The task is to find, among 13 crystals that contain tin, a crystal whose effective electron mass is 0.38 mₑ within 0.01 mₑ. Each candidate is calculated in turn with rSCAN, using VASP 6.6.1. The geometries are those obtained by relaxing each crystal with PBE.

Table: band gap for each candidate, taken from earlier calculations.

| candidate | band gap (eV) |
|---|---|
| Ge5SnN8 (Pm) | 1.78 |
| BaSr2Ti2SnO9 (P3m1) | 2.78 |
| HfSnO4 (P2/c) | 3.80 |
| Pt2Sn2SeS7 (Cm) | 0.92 |
| GeSnBi2O7 (Imma) | 2.97 |
| SnO2 (rutile) | 1.30 |
| Si3Ge5Sn2 (Cm) | 0.30 |
| Si2GeSnO8 (Pm) | 2.66 |
| SnPbO3 (cubic perovskite) | 1.75 |
| ZrHf2SnO8 (Pmm2) | 2.91 |
| Ge2SnO6 (C2) | 3.03 |
| Si4GeSnN8 (R3m) | 2.64 |
| SiGe3SnPbN8 (Pm) | 0.92 |

Guide for the search: in earlier results for crystals that contain tin, a larger band gap mostly came with a larger effective electron mass.

The first candidate is BaSr2Ti2SnO9, with an effective electron mass of 1.35 mₑ. Too high, so we move to a smaller band gap. For Si3Ge5Sn2, with 0.30 eV, the result is 0.13 mₑ. This is too low, so the next candidate has a larger band gap: SnO2, at 1.30 eV. It gives 0.19 mₑ. The result is too low. With a larger band gap of 1.78 eV, Ge5SnN8 is next and gives 0.21 mₑ. The value falls short of the target. A crystal with a larger band gap is next, Si4GeSnN8 with 2.64 eV, and it gives 0.30 mₑ. Too low, so we move to a larger band gap. For Si2GeSnO8, with 2.66 eV, the result is 0.33 mₑ. The search ends without a match. From the results so far and the rule that guided the search, the wanted crystal should have a band gap between 2.66 eV and 2.78 eV. None of the untried candidates falls in that range. The closest result is that of Si2GeSnO8, with 0.33 mₑ.